## Step by step: reaching a chosen minimum direct gap in MgZnSeS (P3m1) by changing the biaxial strain in the (0001) plane

Our question is simple to state: what biaxial strain in the (0001) plane brings the minimum direct gap of MgZnSeS (P3m1) to 3.482 eV, to within 0.010 eV? Calculations with GLLB-SC in GPAW 26.7.0 will tell us. Before these calculations, the crystal structures had been relaxed with a different method, PBEsol. Runs are available at -1.2, 0, +1.2 and +2.4 % and at no other settings.

A first calculation at 0 % yields 3.442 eV. We are below the target, so we need a second point to see the trend. At -1.2 % we get 3.488 eV. That is within the tolerance, and no further runs are needed.